Using LDA in CP2K 2026.2, we determine at which pressure the mean nearest-neighbour distance of Ni2CuSn (F-43m) comes to 2.533 Å, within 0.001 Å. Calculations are available only at the following settings: 0, 1.5, 3, 4.5 and 6 GPa.

The search starts at 4.5 GPa, and the value there is 2.513 Å. Because pressure usually brings the atoms closer together, a result that is too low tells us which side to search on. The next run uses 3 GPa and gives 2.519 Å. Drawing a straight line through the last two points gives about −0.5 GPa for the target. The nearest setting we can use is 0 GPa. It gives 2.533 Å. Since this lies within the tolerance, the search is finished.